To identify the biaxial strain in the (11-20) plane giving a strain normal to the plane of -0.641 % (tolerance 0.070 %) for BaTiO3 (R3m), we performed PBEsol calculations in the unnamed code at several settings. Runs are available at -1.6, -0.8, +0.8 and +1.6 % and at no other settings.

The first run, at +0.8 %, gives -0.349 %.

The current value is too high. As a crystal that is stretched in a plane usually gets thinner across it, the appropriate next setting is +1.6 %, and this yields -0.665 %. With the target of -0.641 % now matched within the tolerance, the search ends after two runs.